The density of KLaZr2O6 (P4/mmm) as a function of pressure

For KLaZr2O6 (P4/mmm), we want the pressure at which its density equals 5.53 g/cm³ within 0.01 g/cm³. Runs with PBEsol in VASP 6.6.1 settle this. Only the settings 0, 2.5, 5 and 10 GPa were available for the calculations.

The search begins at 10 GPa, with a result of 5.75 g/cm³. The value so far is too high. Since pressure raises the density, the next setting should lie on the side that corrects this, so we try 2.5 GPa, which gives 5.53 g/cm³. Since the result now agrees with the target within the tolerance, no further runs are needed.